You want to know what pressure brings the mean nearest-neighbour distance of Hf2GeSnO8 (Cmm2) to 1.994 Å, give or take 0.001 Å. I find out with PET-OMat-S in UPET. Keep in mind that the setup allows 0, 2, 4, 6 and 8 GPa and nothing else.

The first run, at 0 GPa, gives 2.000 Å.

At this point the result is too high, and pressure usually brings the atoms closer together. That points to 2 GPa, and the run there gives 1.993 Å.

That is within the tolerance, and the search stops here.

Interpolating between the results, I estimate exactly 1.994 Å at about 1.71 GPa.